## Setting the lattice parameter c of HfW3Mo2N6 (P-3m1) by varying the pressure

For HfW3Mo2N6 (P-3m1), we look for the pressure that brings the lattice parameter c to 17.05 Å, within 0.01 Å. The runs are done with LDA in SIESTA. Runs can only be done at 0, 4, 8 and 16 GPa. Nothing in between is available.

The search begins at 0 GPa, with a result of 17.13 Å. So far the result is too high. It is known that pressure usually shortens the lattice parameters. This points to 8 GPa as the next setting, and it gives 17.05 Å. That is close enough to the target of 17.05 Å, so the search stops here after two runs.